Which biaxial strain in its plane gives GaTe (single layer) the wanted ionisation energy

Using PBE0@PBE in GPAW 26.7.0, I searched for the biaxial strain in its plane at which GaTe (single layer) has an ionisation energy of 5.54 eV, to within 0.01 eV. I used structures relaxed with PBEsol as input for these calculations. The available runs cover -1, -0.5, 0, +0.5 and +1 % and nothing in between.

My first calculation is at 0 %. It gives 5.61 eV.
The result lies above the target. I do not yet know which way to go, so I try -0.5 %, which gives 5.57 eV.
Drawing a straight line through the last two results puts the target at about -0.88 %. At -1 %, the nearest setting I can use, the result is 5.54 eV.
That is close enough, so no further runs were needed.